Calculations with PBE in Quantum ESPRESSO are used to determine the strain along [100] under uniaxial stress at which SiGe3O8 (C2/m) attains a band gap of 2.475 eV, to within 0.010 eV. All structures had first been relaxed with PBEsol, and the present calculations were carried out on these relaxed structures. Runs are possible at no settings other than -2.4, -1.6, -0.8 and 0 %, so the question can be answered only to within the spacing of this set.

A first calculation at -2.4 % yields 2.499 eV. The search began at an end of the available settings, where the result proved too high. With every remaining option on the opposite side, the natural next step was -0.8 %, and it produced 2.405 eV. With the target bracketed by the runs at -2.4 % and -0.8 %, the next setting is -1.6 %, lying between them. It yields 2.443 eV. The search ends without a setting that meets the tolerance. The neighbouring settings -2.4 % and -1.6 % give results on either side of 2.475 eV, but neither lies close enough to it. The nearer of the two is -2.4 %, with 2.499 eV, and a straight line between the two results reaches 2.475 eV at about -2.06 %.